We want the share of Se replaced by S that brings the ionisation energy of As2Se3 (single layer) to 5.52 eV, with a tolerance of 0.02 eV. To find it, we run calculations with WC in Quantum ESPRESSO at several settings. A relaxation with PBE provided the crystal structures for these calculations. The available settings are limited to 0, 33.3, 83.3 and 100 %.

We start at 33.3 %. The result is 5.62 eV. The value is above the target, but a single run does not show the direction. A second run at 0 % gives 5.51 eV. This meets the target of 5.52 eV within the tolerance, which took two runs in all. If we interpolate between the runs, the value 5.52 eV itself lies at about 3.0 %.